Calculations with SevenNet-l3i5, performed in SevenNet, were used to establish at which biaxial strain in the (001) plane the density of AlGaO3 (Cm) came to 4.700 g/cm³ within a tolerance of 0.005 g/cm³. No settings other than -0.5, 0, +0.5 and +1 % could be used for the runs.

Starting at +0.5 %, the calculation gave a value of 4.633 g/cm³. The current value was too low, and because stretching a crystal usually lowers its density, the search turned to the side this implied. At 0 % the result was 4.667 g/cm³.

Drawing a straight line through the two most recent results gave an estimate of about −0.49 %. At −0.5 %, the nearest setting available, the value was 4.701 g/cm³. This met the target of 4.700 g/cm³ within the tolerance, and no further runs were made.

The runs were made in the order shown in the table below.

```
strain (%)	density (g/cm³)
0.5	4.633
0	4.667
-0.5	4.701
```